The question is which of 8 crystals of four elements has a formation energy of -2.593 eV/atom, within 0.100 eV/atom. We calculate the formation energy one candidate at a time, with PBEsol in GPAW. The following table lists the volume per atom for each candidate, taken from earlier calculations.

| candidate | structure | volume per atom (Å³) |
|---|---|---|
| TaNb3As2P2 | Pmm2 | 16.323 |
| ScAl2BiO6 | R3 | 10.443 |
| Na2TaNbO6 | P4mm | 12.334 |
| Al2Ga2BiSb3 | Pmm2 | 29.526 |
| NaAg2SbTe4 | I-42m | 34.096 |
| Cd3HgSeS3 | P3m1 | 25.682 |
| HfCoPdSi2 | I-4m2 | 14.235 |
| BaSrTe4O12 | Amm2 | 14.254 |

Earlier results for crystals of four elements show that those with a larger volume per atom mostly have a higher formation energy, and this guides the choice.

First we calculate Cd3HgSeS3 and obtain -0.512 eV/atom.

Since the value is too high, we pick a candidate with a smaller volume per atom. That is Na2TaNbO6, at 12.334 Å³, which yields -2.612 eV/atom.

With this crystal the target of -2.593 eV/atom is met, and the search ends after two runs.